Using VASP with PBEsol, we change the biaxial strain in the (001) plane for Hg5Te4Se (Cm) until its volume per atom lies within 0.020 Å³ of 33.652 Å³. The available settings are -0.5, 0, +0.5 and +1 %, and no others.

We start at 0 % and obtain 33.414 Å³. The value so far is too low. Since stretching a crystal usually gives it more volume, the next setting is +0.5 %, which gives 33.536 Å³. A straight line through the last two runs reaches the target near +0.98 %. The nearest available setting is +1 %, which gives 33.655 Å³. The result is close enough to 33.652 Å³, and the search ends here.